It is to be found which of 12 crystals that contain barium reaches an effective electron mass of 0.780 mₑ to within 0.020 mₑ. For this, PBEsol calculations in VASP 6.6.1 are run on one candidate at a time. The crystal structures had been relaxed with PBE before these calculations were made. Values of minimum direct gap from earlier calculations are given below for each candidate.

```
candidate    structure  minimum direct gap (eV)
BaSr2Hf3O9       P-3m1                    3.781
Ba2CaTi3O9        Amm2                    2.657
BaTiH2Se2         Pmm2                    0.604
BaSrHf2O6         Cmmm                    3.691
Ba3ZrSn2O9       P-3m1                    2.586
BaSr2Zr3O9       P-3m1                    3.386
BaSeS               Cc                    1.064
BaSrCl2F2         R-3m                    3.819
Ba3ZrSnPbO9       Amm2                    0.996
BaSnF6             R-3                    5.616
BaCaSn2O6       P4/mmm                    0.901
BaAl2SnO6           R3                    1.727
```

Earlier results for crystals that contain barium show that those with a larger minimum direct gap mostly have a larger effective electron mass. This trend is used to guide the choice of candidates.

A first calculation was made for BaSeS, giving 0.300 mₑ.

To bring the result up, a candidate with a larger minimum direct gap is needed. The next calculation is for BaSrCl2F2, with a minimum direct gap of 3.819 eV, and gives 1.087 mₑ.

The linear estimate based on the last two results is a minimum direct gap of about 2.744 eV. Since Ba2CaTi3O9, with 2.657 eV, comes nearest among the remaining candidates, it was chosen, and 0.790 mₑ was found.

The target of 0.780 mₑ is met by this crystal, so the search is ended here.